Search over biaxial strain in the (0001) plane for a chosen strain normal to the plane of Co2Ru4WMo (P-6m2)

The task is to find the biaxial strain in the (0001) plane at which Co2Ru4WMo (P-6m2) has a strain normal to the plane of 0.7 %, to within 0.1 %. I use PET-OMat-S in UPET for the runs. Only the following settings can be used for a run: -2, -1, +1 and +2 %.

At +2 %, the first calculation yields -1.4 %. The value so far is too low. Since a crystal that is stretched in a plane usually gets thinner across it, I moved to +1 %, which gave -0.7 %. A straight line through the last two runs reaches the target at about -1.0 %. The nearest available setting is -1 %, which gives 0.8 %. That is within the tolerance, so the search stops here.